We look for the biaxial strain in the (001) plane that gives WSi2 (I4/mmm) a mean nearest-neighbour distance of 2.617 Å, within 0.002 Å, using PBE calculations in GPAW. The settings that can be run are -3.6, -2.4, -1.2 and 0 %, and nothing in between.

The search begins at -2.4 %, which gives 2.592 Å. So far the result is too low, and it is known that stretching a crystal usually moves its atoms apart. The search therefore continues with -1.2 % and obtains 2.611 Å. Since the last step did not go far enough, we continue to 0 % and get 2.616 Å. With this, the result is within the tolerance and we stop after three runs.